Using revPBE in Quantum ESPRESSO 7.5, we searched for the pressure at which the volume per atom of AlPd (CsCl type) came to 13.918 Å³, within 0.070 Å³. The only settings at which runs could be carried out were 0, 5, 10 and 20 GPa.

A first run was made at 0 GPa. It gave 14.754 Å³. At this point the value was too high. From physics, pressure lowers the volume per atom. Following this, 10 GPa was run next and gave 13.911 Å³. As this was close enough to 13.918 Å³, the search was finished.